We looked for a crystal among 12 films that contain aluminium whose electron affinity is 4.8 eV, with a tolerance of 0.1 eV. Each candidate was calculated in turn with HSE06@PBE in GPAW. We did not relax the structures in this step. They had already been relaxed with PBEsol. For each candidate, the band gap is known from previous calculations:

\begin{tabular}{lrrr}
\hline
candidate & crystal structure & film & band gap (eV) \\
\hline
LiAlF4(110) & P-43m & 11.7 Å & 8.847 \\
Al2SbAs(11-20) & P3m1 & 10.4 Å & 1.571 \\
Al2GaP3(010) & Imm2 & 5.8 Å & 1.187 \\
YAlO3(11-20) & R-3c & 10.5 Å & 5.798 \\
Al2GaInN4(010) & Cm & 4.8 Å & 2.184 \\
Al2GaInP4(11-20) & P3m1 & 5.9 Å & 1.844 \\
LiAlBr4(100) & Cmmm & 16.8 Å & 1.986 \\
AlGaAsP(11-20) & – & 8 Å, P at the surface & 1.805 \\
AlAs(11-20) & wurtzite & 10.0 Å & 2.205 \\
AlH3(010) & Pnnm & 11.0 Å & 3.973 \\
AlGa2As3(010) & Cm & 18.1 Å & 1.504 \\
Al3InN4(11-20) & P3m1 & 4.8 Å & 2.265 \\
\hline
\end{tabular}

Our choice was guided by earlier results for films that contain aluminium, where those with a larger band gap mostly have a smaller electron affinity.

The first candidate is Al2SbAs(11-20), and its electron affinity comes out as 3.7 eV. Since this is too low, the next candidate should have a smaller band gap. We chose Al2GaP3(010) (1.187 eV) and got 4.8 eV. That is close enough, so this is the one.